### Target volume per atom of Cs5Sr2Sb3 (I4/mmm): scan over share of Sb replaced by Bi

The task was to find the share of Sb replaced by Bi at which the volume per atom of Cs5Sr2Sb3 (I4/mmm) reached 50.236 Å³, within 0.100 Å³. This was answered with calculations using PBE in VASP 6.6.1. Only the settings 0, 33.3, 66.7 and 100 % were accessible to the calculations.

The search began with a run at 66.7 % and a result of 52.037 Å³.

Because the value was too high and one run could not tell the direction, the next run was placed at 100 %. It gave 52.958 Å³.

From the last two runs, a linear estimate placed the target near 2 %. We used the closest available setting, 0 %, and obtained 50.180 Å³.

This met the requirement, and no further runs were made.

Below, the runs are listed in the order they were made.

```
share replaced (%),volume per atom (Å³)
66.7,52.037
100,52.958
0,50.180
```